Calculations with LDA in Quantum ESPRESSO are made one candidate at a time to find which of 10 crystals that contain selenium has an effective hole mass of 0.755 mₑ, within 0.030 mₑ. All structures were relaxed with r2SCAN before these calculations.

The band gap of each candidate is known from earlier calculations and is listed below.

| candidate | structure | band gap (eV) |
|---|---|---|
| Zn4SeS3 | Pmm2 | 1.5 |
| Mg2Zn2SeS3 | Pmm2 | 2.0 |
| CuSeCN | P6_3mc | 1.7 |
| Pb5Te2SeS2 | I4mm | 0.6 |
| MgSc4ZnSe8 | F-43m | 0.4 |
| La2HSeSF | P3m1 | 1.7 |
| La2HSe2F | P-6m2 | 1.7 |
| Mg3Cd3Te5Se | P3m1 | 0.5 |
| MgSc2Se4 | spinel | 0.9 |
| Zn5SeS4 | I-4m2 | 1.6 |

Earlier results for crystals that contain selenium show that a larger band gap mostly comes with a larger effective hole mass. This trend guides the choice of candidates.

The search starts with CuSeCN, which gives 0.513 mₑ. This is below the target, so the next candidate has a larger band gap: Mg2Zn2SeS3, with a band gap of 2.0 eV. It gives 0.745 mₑ. This lies inside the tolerance, which identifies this crystal as the one sought.